This section looks for the share of Ge replaced by C at which the lattice parameter c of Si3Ge2Sn (Cm) comes to 5.42 Å (to within 0.04 Å). The calculations use PET-OMat-S in UPET. Runs are possible at 0, 25, 50 and 100 % and at no other settings.

The search starts at 50 %. The result there is 5.34 Å. This is below the target. With only one result, the direction is not yet known, so a second run at 25 % is needed. It yields 5.53 Å. No available setting meets the tolerance. The neighbouring settings 25 % and 50 % give results on either side of 5.42 Å, and the closest is 50 %, at 5.34 Å. Interpolating linearly between them, the target would be reached at roughly 39 %.